The biaxial strain in the (001) plane is adjusted until the band gap of ZrHf3Se2S6 (Pm) lies within 0.01 eV of 0.62 eV. Each run uses optB86b-vdW as implemented in VASP 6.6.1. Structural relaxation preceded these calculations and was done with PBE+D3(BJ). Runs could be carried out at 0, +1.5, +3 and +4.5 % and at no other setting.

At 0 %, the result is 0.56 eV.

The first run was made at an extreme setting. Its result was too low. This left only the settings on one side as candidates. The next choice was +1.5 %, which gave 0.62 eV.

With this result, the target of 0.62 eV is met within the tolerance. The search is complete.